Screening crystals that contain nitrogen for a given minimum direct gap

Here we search 11 crystals that contain nitrogen for a minimum direct gap of 3.047 eV within 0.100 eV. We run revPBE calculations in GPAW 26.7.0, one candidate after the other. The structures used here had already been relaxed with another method, PBEsol.

To guide the search we use the mean atomic mass, already known for each candidate and listed below.

```
candidate,mean atomic mass (u)
Si5GeN8 (I-4),23
Al5GaN6 (P31m),24
GaAlN2 (R3m),31
Al2GaIn3N6 (Cm),46
Li3AgH8N4 (I-4),12
Si3N4 (P31c),20
Zr3Si3N8 (C2),34
YAl4GaN6 (Cm),29
AlGa4InN6 (P3m1),42
TaGaPb2N4 (P4mm),90
AlN (zinc blende),20
```

We can use what is known about crystals that contain nitrogen. In earlier results, those with a higher mean atomic mass mostly had a smaller minimum direct gap, and we choose the next candidate accordingly. Our first calculation is for AlGa4InN6, with a result of 1.111 eV. To bring the result up, we pick a crystal with a lower mean atomic mass, namely Si3N4 at 20 u. The calculation gives 4.809 eV. To bring the result down, we pick a crystal with a higher mean atomic mass, namely Zr3Si3N8 at 34 u. The calculation gives 1.630 eV. The linear estimate gives a mean atomic mass of about 28 u. The nearest candidate left is YAl4GaN6, whose mean atomic mass is 29 u, and its result is 3.041 eV. This result agrees with 3.047 eV within the tolerance, and the search ends with this crystal after four runs.